We look for a crystal among 10 crystals that contain zinc whose effective hole mass is 1.35 mₑ, to within 0.04 mₑ. Each candidate is calculated in turn with PBEsol, using VASP. Previous calculations have established the band gap of each candidate. These values are collected here.

| candidate | structure | band gap (eV) |
|---|---|---|
| MgZn7Cd2Te10 | Pm | 0.950 |
| ZnSiSbP | I2_12_12_1 | 0.369 |
| Zn3TeSe2 | I-4m2 | 0.987 |
| Li2TiZnH8 | P-1 | 1.171 |
| ZnCd3Te4 | P3m1 | 0.657 |
| MgZnPbSe3 | P3m1 | 1.067 |
| Hf2ZnHgO6 | R32 | 1.865 |
| ZnTe | P6_422 | 0.451 |
| MgZn2Ga2O6 | R3m | 1.196 |
| Mg2ZnCd3Te6 | P31m | 1.222 |

The choice of candidates is guided by earlier results for crystals that contain zinc, in which a larger band gap mostly came with a larger effective hole mass. For Mg2ZnCd3Te6, the first crystal calculated, the result is 0.27 mₑ. The result lies below the target. We therefore move to a larger band gap and calculate Hf2ZnHgO6 (1.865 eV), which yields 1.38 mₑ. The search is complete after two runs, with this crystal as the result.